A search through crystals that contain indium for a wanted value of band gap

We look for a crystal with a band gap of 0.868 eV, give or take 0.080 eV, among 13 crystals that contain indium. The calculations use optB88-vdW in CP2K and are done for one candidate at a time. A relaxation with PBE preceded these calculations and provided the crystal structures. For each candidate, the mean atomic mass is known in advance. It is listed here.

```
candidate     structure  mean atomic mass (u)
Ti12Al3InN4       Im-3m                  41.3
Al3InAs4            R3m                  61.9
Sc2Al2GaInN6         C2                  34.4
In2AsN              R3m                  79.6
ScGaInN3           C2/c                  45.3
Al2InBN4             Pm                  29.5
In2PN              P3m1                  68.7
AlGaIn2N4          P3m1                  47.8
InAlN2              R3m                  42.5
YSc2In2N5          R-3m                  47.8
YSc4Al4InN10        P-1                  31.6
InBN2               R3m                  38.4
Al2GaInO6            R3                  33.5
```

Earlier calculations on crystals that contain indium show that the band gap mostly decreases as the mean atomic mass increases. This rule, which we apply only to crystals that contain indium, guides the choice. Our first choice is AlGaIn2N4, which gives 0.534 eV. Since the value is too low, we look for a lower mean atomic mass. InAlN2, at 42.5 u, gives 0.804 eV. Since this crystal meets the target, the search is finished after two runs.